Take MoTeSe (single layer). Which share of Se replaced by S gives it a mean nearest-neighbour distance of 2.5136 Å, to within 0.0030 Å? We'll find out by running PBEsol in the unnamed plane-wave code. Runs are possible at 0, 25, 50, 75 and 100 %. That's the full list.

Start with 25 %. It comes out at 2.5407 Å. That's too high. One run doesn't tell us which way to go. So we try 0 % next. It gives 2.5846 Å. A linear estimate from the last two runs says about 40 %. Closest available is 50 %. It gives 2.5212 Å. Still short of the target. We go further, to 75 %. There it's 2.5139 Å. That does it. The value at 75 % is 2.5139 Å, within range of 2.5136 Å.